# Finding the share of As replaced by P that sets the effective hole mass of Al2Ga2InAs5 (Cm)

Which share of As replaced by P brings the effective hole mass of Al2Ga2InAs5 (Cm) to 0.27 mₑ? We accept results within 0.01 mₑ. Each run is done with VASP at the PBE level. Runs are only possible at 20, 60, 80 and 100 %.

At 60 %, the first calculation gives 0.19 mₑ.

Too low so far. We do not yet know which way to move, so we test 80 %. This gives 0.23 mₑ.

A linear estimate from the last two points puts the target near 100 %. We run 100 %, the closest setting. It gives 0.27 mₑ.

This matches 0.27 mₑ within the tolerance. No further runs are needed.